At which biaxial strain in its plane does the mean nearest-neighbour distance of PtSeS (single layer) reach 2.4326 Å, within 0.0009 Å? Calculations with PBEsol in VASP answer this. Calculations are available only at -0.8, 0, +0.8 and +1.6 %.

The first result, at 0 %, is 2.4263 Å.
+0.8 % comes next and gives 2.4324 Å. It was chosen because the value so far is too low and stretching a crystal usually moves its atoms apart.
The result is within the tolerance, and no further run is needed.